# Search over biaxial strain in the (001) plane for a set mean nearest-neighbour distance in GaInTe2 (I222)

This entry looks for the biaxial strain in the (001) plane at which GaInTe2 (I222) has a mean nearest-neighbour distance of 2.869 Å, within 0.001 Å. The runs use PBEsol in GPAW 26.7.0. No setting other than -1.2, 0, +1.2 and +2.4 % is open for a run.

The first calculation is done at 0 %. It gives 2.861 Å. A value that is too low calls for a change of setting. It is known that stretching a crystal usually moves its atoms apart. This points to +1.2 %. With +1.2 %, the value is 2.869 Å. The search ends here, after two runs. The result is within the tolerance.